### Mean nearest-neighbour distance of Ge4TeSeS2 (I-4m2) and the pressure required for a given value

Which pressure gives Ge4TeSeS2 (I-4m2) a mean nearest-neighbour distance of 2.62 Å, to a tolerance of 0.01 Å? Runs with r2SCAN in VASP settle the question. The available runs are limited to the settings 0, 2, 4 and 8 GPa.

At 0 GPa, the starting point, the result is 2.71 Å. It is known that pressure usually brings the atoms closer together. With the current value too high, the appropriate next setting is therefore 2 GPa, giving 2.68 Å. The previous step moved towards the target without reaching it. Continuing to 4 GPa yields 2.66 Å. Drawing a straight line through the two latest results gives roughly 8.0 GPa. The run is made at 8 GPa, the nearest available, and returns 2.62 Å. That result lies within the tolerance, and the search is complete.

The complete sequence of runs is tabulated below.

| pressure (GPa) | mean nearest-neighbour distance (Å) |
|---|---|
| 0 | 2.71 |
| 2 | 2.68 |
| 4 | 2.66 |
| 8 | 2.62 |